The target is an isotopically pure lattice thermal conductivity at 300 K of 29.19 W/(m K) for FeSe2 (Pnnm), with a tolerance of 0.20 W/(m K). The setting to be varied is the strain along [001] under uniaxial stress. All runs use PET-OMat-S in UPET 0.3.1. Calculations are available only at the following settings: -2, -1, 0, +1 and +2 %.

A first calculation at 0 % yields 31.98 W/(m K).

This is too high. One run does not show which way to go. A second run is therefore made at +2 %. It gives 29.12 W/(m K). The target of 29.19 W/(m K) is thus met. The search required two runs.